I went looking among 12 films that contain selenium for one with an electron affinity of 3.461 eV (tolerance 0.040 eV), running CP2K 2026.2 with PBE on one candidate after another. I should mention that the geometries were relaxed beforehand with PBEsol.

I already had the band gap of every candidate from previous calculations, listed below.

```json
[
  {"candidate": "Zn5Te4Se(100)", "crystal structure": "I-4", "film": "4.7 Å", "band gap (eV)": 2.00},
  {"candidate": "Cs2NbCuSe4(100)", "crystal structure": "Fddd", "film": "5.7 Å", "band gap (eV)": 0.25},
  {"candidate": "Zn4CdSe5(11-20)", "crystal structure": "R3m", "film": "8.1 Å", "band gap (eV)": 1.87},
  {"candidate": "Pb4TeSe2S(110)", "crystal structure": "P4mm", "film": "9.2 Å", "band gap (eV)": 0.49},
  {"candidate": "La2SeO2(11-20)", "crystal structure": "P-3m1", "film": "8.1 Å", "band gap (eV)": 2.15},
  {"candidate": "PdPtSe4(010)", "crystal structure": "P2_1/c", "film": "5.9 Å", "band gap (eV)": 0.95},
  {"candidate": "MgZn2Te2Se(010)", "crystal structure": "Imm2", "film": "4.3 Å", "band gap (eV)": 1.83},
  {"candidate": "SnPbSeS(11-20)", "crystal structure": "P3m1", "film": "4.1 Å", "band gap (eV)": 1.38},
  {"candidate": "ZrSeO(001)", "crystal structure": "P2_13", "film": "5.8 Å", "band gap (eV)": 1.86},
  {"candidate": "Zn2SeS(11-20)", "crystal structure": "R3m", "film": "5.8 Å", "band gap (eV)": 2.20},
  {"candidate": "Sc2TeSe2(100)", "crystal structure": "I-4m2", "film": "8.2 Å", "band gap (eV)": 0.30},
  {"candidate": "Hg5TeSe2S2(100)", "crystal structure": "Imm2", "film": "6.5 Å", "band gap (eV)": 0.53}
]
```

I chose with one rule in mind: for films that contain selenium, earlier results show the band gap and the electron affinity mostly move in opposite directions, so a larger band gap points to a smaller electron affinity. The first candidate was Zn4CdSe5(11-20). Its electron affinity is 3.741 eV. Too high. Next I took La2SeO2(11-20), whose band gap is larger (2.15 eV), and got 1.846 eV. That was too low. I tried Zn5Te4Se(100) next, with a band gap of 2.00 eV, which is smaller, and found 3.459 eV. So this is the crystal I was looking for, and I stopped after three runs.